### GeSn (zinc blende): finding the share of Ge replaced by C for a given lattice parameter a

The task is to find the share of Ge replaced by C at which GeSn (zinc blende) has a lattice parameter a of 5.88 Å, within 0.05 Å. The runs use r2SCAN in the unnamed plane-wave code. The calculations can be done at 0, 25, 50, 75 and 100 % and at no other setting.

Start at 100 %. Result: 5.05 Å.

The first run used a setting at one end of the range. Its result was too low. Only settings on one side remain. The next run uses 50 % and gives 5.59 Å.

A straight line through the last two runs reaches the target at about 23 %. The nearest available setting is 25 %. It gives 5.86 Å.

This meets the target: 25 %, with 5.86 Å. It took three runs.

Below is every run from the text above, in the order of calculation.

```
share replaced (%)  a (Å)
100                  5.05
50                   5.59
25                   5.86
```